We looked for the biaxial strain in the (111) plane that brings the volume per atom of Cu2O (Pn-3m) to 13.402 Å³ (tolerance 0.006 Å³), calculating with PBE in VASP. The settings open to us are limited to -1.2, 0, +1.2 and +2.4 %.

At 0 % the result is 13.330 Å³. At this stage the value is too low. Given that stretching a crystal usually gives it more volume, the next setting is +2.4 %, at 13.405 Å³. That meets the tolerance, and the search finishes after two runs.